The question here is at which strain along [11-20] under uniaxial stress the density of Zr2HfN3 (P-3m1) reaches 9.335 g/cm³, within 0.004 g/cm³. Calculations with PBE in VASP are used to answer it. Calculations are available only at the following settings: -0.5, 0, +0.5 and +1 %.

At 0 %, the first run gives 9.306 g/cm³.

With the result too low, we can rely on a simple physical fact: stretching a crystal usually lowers its density. The setting that this suggests next is −0.5 %, and it gives 9.333 g/cm³. This is within the tolerance, so the search ends here after two runs.